Which of 9 crystals of space group P-3m1 has a density of 2.47 g/cm³, within 0.30 g/cm³? To answer this, PET-OMat-S calculations are run in UPET 0.3.1 on one candidate after another. The known values of the mean atomic mass for the candidates are collected in the following table.

| candidate | mean atomic mass (u) |
|---|---|
| K2PtC2 | 59.46 |
| CuAu2Pt3Sn6 | 146.25 |
| TaRu3N4 | 67.52 |
| Ta3Al2W3C4 | 99.70 |
| Mg2SnS3 | 43.92 |
| YAl2Ge2 | 57.63 |
| LiAg2 | 74.23 |
| CaBe2P2 | 24.01 |
| Nb4AlGaC2 | 61.54 |

Earlier results for crystals of space group P-3m1 indicate that a higher mean atomic mass mostly goes together with a higher density. The choice of candidates was based on this. The first candidate is LiAg2, and its density comes out as 7.30 g/cm³. This is too high, so a crystal with a lower mean atomic mass is tried next: CaBe2P2, whose mean atomic mass is 24.01 u. It gives 2.48 g/cm³. The result agrees with the target of 2.47 g/cm³ within the tolerance, and the search among the crystals ends here.